# Search among crystals that contain sulfur for a given density

Which of 13 crystals that contain sulfur has a density of 4.271 g/cm³, within 0.090 g/cm³? The density is calculated with MACE-MPA-0 in MACE 0.3.16, one candidate at a time.

The table lists the known mean atomic mass of every candidate.

\begin{tabular}{lr}
\hline
candidate & mean atomic mass (u) \\
\hline
Cd3Te2S (I4/mmm) & 104 \\
CrCuWS4 (P2/m) & 61 \\
Cd4SeS3 (Amm2) & 78 \\
InPS4 (I-4) & 46 \\
CdCuAgSiS4 (I-4) & 55 \\
MgGeS3 (R-3) & 39 \\
Ca2TeS (R-3m) & 60 \\
BaSrGe2S6 (P-6m2) & 56 \\
Mg3Zn2Be3S8 (C2/m) & 30 \\
Li2GaInS4 (I-4) & 41 \\
NbSn3S8 (R-3m) & 59 \\
Zn5HgSe3S3 (P3m1) & 72 \\
SnS (Pnma) & 75 \\
\hline
\end{tabular}

Earlier results for crystals that contain sulfur show that those with a higher mean atomic mass mostly have a higher density. This guides the choice among the candidates.

First comes SnS. Its density is 4.790 g/cm³. Since the value lies above the target, CrCuWS4 is chosen next for its lower mean atomic mass of 61 u. It yields 5.058 g/cm³. The rule of thumb fails for CrCuWS4, whose result moved away from the target. The mean atomic mass does not settle the matter alone. To lower the result, a crystal with a lower mean atomic mass is taken: InPS4 (46 u). Its result is 2.976 g/cm³. A linear estimate from the last two results points to a mean atomic mass of about 55 u. The closest remaining candidate is CdCuAgSiS4, at 55 u, which gives 4.314 g/cm³. Its result meets the target of 4.271 g/cm³ within the tolerance, and the search among the crystals ends.